## Finding a crystal with a set bulk modulus among elemental crystals

Which of 10 elemental crystals had a bulk modulus of 58 GPa, within 3 GPa? We calculated one candidate after another with r2SCAN in the unnamed code.

Earlier calculations had given the volume per atom for every candidate, as listed below.

| candidate | volume per atom (Å³) |
|---|---|
| Ga (Cmcm) | 18.16 |
| Cu (P6_3/mmc) | 11.45 |
| Te (C2/m) | 32.70 |
| Hg (P6_3/mmc) | 27.51 |
| Yb (P6_3/mmc) | 35.36 |
| As (I4/mmm) | 19.95 |
| Ca (bcc) | 43.29 |
| C (Fmmm) | 9.29 |
| Ge (Ia-3) | 21.15 |
| Si (P6_3/mmc) | 20.16 |

For elemental crystals, a larger volume per atom had mostly come with a lower bulk modulus in earlier results, so the search followed that trend.

1. The bulk modulus of Cu, the first candidate, was 162 GPa.
2. Since the result was too high, we chose Yb, with a larger volume per atom of 35.36 Å³. It gave 19 GPa.
3. From a straight line through the two latest results, the target lay near a volume per atom of 28.84 Å³. We took Hg, at 27.51 Å³, and obtained 15 GPa.
4. For Hg, the value went the wrong way, which showed that the volume per atom was not the only factor. We carried on. To bring the value up, we picked Ga, with a smaller volume per atom of 18.16 Å³, and obtained 56 GPa.

That matched the target of 58 GPa, so the search stopped after four runs.